The question addressed here is which pressure brings the lattice parameter c of LaYAl2O6 (P4/mmm) to 7.49 Å, to within 0.01 Å, and it is answered by a series of PBE calculations with VASP 6.6.1. The setup permits computations at 0, 2.5, 5 and 7.5 GPa, and no further settings are included in the series.

Starting at 0 GPa, we obtain 7.52 Å. As the current result is too high and pressure usually shortens the lattice parameters, the search continues on the side this indicates, with 2.5 GPa. That run gives 7.49 Å. Since this falls inside the tolerance, the search ends, after two runs in total.